### Choosing the pressure that gives MgPbTeSe (P3m1) a target band gap

We want the pressure that brings the band gap of MgPbTeSe (P3m1) to 0.55 eV, with a tolerance of 0.02 eV. To find it, we run calculations with WC in GPAW at several settings. Keep in mind that results can be obtained for 0, 1.5, 3 and 4.5 GPa only, so those are the settings we can check.

We start at 3 GPa. The result is 0.68 eV. The value is above the target, but a single run does not show the direction. A second run at 4.5 GPa gives 0.56 eV. This meets the target of 0.55 eV within the tolerance, which took two runs in all.